Searching crystals that contain yttrium for a target static permittivity

Among 10 crystals that contain yttrium, one with a static permittivity of 19.86 is sought, within 2.00. The candidates are calculated one by one with PBEsol in VASP 6.6.1. Earlier calculations give the band gap for every candidate. They are listed here.

| candidate | structure | band gap (eV) |
|---|---|---|
| NaYF4 | R-3m | 6.8 |
| Y2ScInN4 | R3m | 0.8 |
| YTaSiGeO8 | I-4 | 3.5 |
| Cs2NaYF6 | Fm-3m | 7.1 |
| Y2AlCu3O6 | C2/m | 2.3 |
| YGaInN3 | P3m1 | 1.2 |
| RbYO2 | R-3m | 3.6 |
| LiYTe2 | R-3m | 0.7 |
| YScInN3 | P3m1 | 1.1 |
| YAl3N4 | Cm | 2.4 |

The choice of candidate relies on earlier results for crystals that contain yttrium. In those results, the static permittivity is mostly lower where the band gap is larger.

First, YScInN3 is calculated. It gives 44.93. The last result is too high. A larger band gap should help, so YTaSiGeO8 (3.5 eV) is calculated. It gives 19.51. The result is within the tolerance of the target. This crystal is the answer, found after two runs.